To find which of 10 crystals that contain tungsten reaches a c-axis phonon-limited resistivity at 300 K of 31.43 μΩ cm within 1.00 μΩ cm, we ran r2SCAN calculations in the unnamed plane-wave code, one candidate at a time. Values of Drude plasma energy for all candidates were available from earlier calculations:

| candidate | structure | Drude plasma energy (eV) |
|---|---|---|
| Ti2CuW | P4/mmm | 4.72 |
| TaW2 | P-3m1 | 7.11 |
| NbWMo2 | P4/mmm | 7.56 |
| TaW2Mo3 | P4/mmm | 7.00 |
| IrW | P4/mmm | 7.37 |
| CoW | P4/mmm | 6.60 |
| RhW | P4/mmm | 7.24 |
| NiW | P4/mmm | 6.41 |
| TiW3 | P4/mmm | 6.96 |
| TaWMoN3 | R3 | 6.10 |

Earlier results had shown that, for crystals that contain tungsten, the Drude plasma energy and c-axis phonon-limited resistivity at 300 K mostly move in opposite directions, a higher Drude plasma energy going with a lower c-axis phonon-limited resistivity at 300 K. This informed the choice.

The first candidate was RhW, and its c-axis phonon-limited resistivity at 300 K came out as 7.21 μΩ cm.

The result fell short of the target, so we went to Ti2CuW, whose Drude plasma energy of 4.72 eV is lower. It gave 31.21 μΩ cm.

That matched the target of 31.43 μΩ cm, and no further crystals were checked.